We used VASP with LAK to work out which biaxial strain in the (0001) plane gave Sc4GeTe7 (P-3m1) a band gap of 0.62 eV, allowing 0.01 eV either way. The geometries came from an earlier relaxation with rev-vdW-DF2. Only the settings -1.6, -0.8, 0, +0.8 and +1.6 % are admissible for the calculations.

At −0.8 %, the starting point, the calculation gave 0.57 eV. That was too low, and from one run we could not tell which way to move, so we ran a second one at +0.8 %. It gave 0.67 eV. Joining the last two results with a straight line pointed to about 0.00 % for the target. The run at 0 %, the nearest available setting, gave 0.62 eV. That fell inside the tolerance, and we were done after three runs.